This record asks which of 13 crystals that contain silicon has a transverse speed of sound of 3.57 km/s, to within 0.09 km/s. The transverse speed of sound is calculated for one candidate at a time with MACE-MPA-0 in MACE.

Values of volume per atom from earlier calculations are listed for every candidate below.

```
candidate      structure  volume per atom (Å³)
AlIr2Si2           P-3m1                 15.10
Ni3Si2Ge            Pmmn                 12.10
Cr2WSi6             C222                 12.56
CoPd5Si2Ge            Pm                 14.19
CoPtSi2             P2_1                 12.65
MnCoOsSi           F-43m                 12.23
YTaSiGeO8          I-4m2                 11.91
HfSiGe2Sn4O16       Fmmm                 11.27
Hf2SiSnO8          I-4m2                 12.28
Si7Ge3SnC5            Cm                 14.81
Mg3Si2GeAs6         P31m                 25.72
ZrHf3Si4          Cmc2_1                 17.15
Li2ZrSiO5         P4/nmm                 11.25
```

Among crystals that contain silicon, a larger volume per atom has mostly gone with a lower transverse speed of sound in earlier results. The search used this as a guide. Starting with CoPd5Si2Ge, the calculated transverse speed of sound is 2.40 km/s. Too low. Moving to a smaller volume per atom, the search takes HfSiGe2Sn4O16, at 11.27 Å³, which returns 3.84 km/s. Draw a straight line through the last two results. It reaches the target near a volume per atom of 11.82 Å³. The closest remaining candidate is YTaSiGeO8 (11.91 Å³), and it gives 3.47 km/s. The search ended without a match. On the results gathered and the rule that guided the search, the wanted crystal should have a volume per atom between 11.27 Å³ and 11.91 Å³, but none of the untried candidates falls in that range. The closest result was that of YTaSiGeO8, at 3.47 km/s.